# Finding a crystal with a target band gap among crystals of three elements

Which of 12 crystals of three elements has a band gap of 0.5 eV, within 0.1 eV? We calculate the band gap one candidate at a time with HSE06 in VASP 6.6.1. The crystal structures had been relaxed with PBEsol before these calculations. The table below lists the mean atomic mass of each candidate, which is already known:

<table>
<tr><th>candidate</th><th>structure</th><th>mean atomic mass (u)</th></tr>
<tr><td>CsSrF3</td><td>cubic perovskite</td><td>55.5</td></tr>
<tr><td>MgSiSe3</td><td>R3c</td><td>57.9</td></tr>
<tr><td>CdHgS2</td><td>P-4m2</td><td>94.3</td></tr>
<tr><td>Cd4TeSe3</td><td>P-43m</td><td>101.8</td></tr>
<tr><td>HfPdPb</td><td>half-Heusler</td><td>164.0</td></tr>
<tr><td>KNbO3</td><td>Amm2</td><td>36.0</td></tr>
<tr><td>TaNb3N4</td><td>C2</td><td>64.5</td></tr>
<tr><td>Cd3HgS4</td><td>Cm</td><td>83.3</td></tr>
<tr><td>Ca2TeSe</td><td>P4/mmm</td><td>71.7</td></tr>
<tr><td>GaInO3</td><td>R3</td><td>46.5</td></tr>
<tr><td>AlIn5Sb6</td><td>P-4m2</td><td>111.0</td></tr>
<tr><td>CuSbSe2</td><td>P3m1</td><td>85.8</td></tr>
</table>

Among crystals of three elements, a higher mean atomic mass has mostly gone with a smaller band gap in earlier results, and the search uses this as a guide.

First, MgSiSe3: the result is 0.9 eV. The result exceeds the target. We move to a higher mean atomic mass and take TaNb3N4 (64.5 u), which yields 0.9 eV. Since the value is above the target, we turn to Ca2TeSe, with a higher mean atomic mass of 71.7 u. It returns 2.4 eV. Against the rule of thumb, Ca2TeSe took the value further from the target. The mean atomic mass alone does not decide the outcome, and we go on. To bring the value down, the next candidate has a higher mean atomic mass. This is Cd4TeSe3 at 101.8 u, giving 1.5 eV. This is too high, so the next candidate has a higher mean atomic mass: AlIn5Sb6, with 111.0 u. It gives 0.7 eV. To bring the value down, the next candidate has a higher mean atomic mass. This is HfPdPb at 164.0 u, giving 0.5 eV. That meets the target of 0.5 eV within the tolerance. The search ends here, after six runs.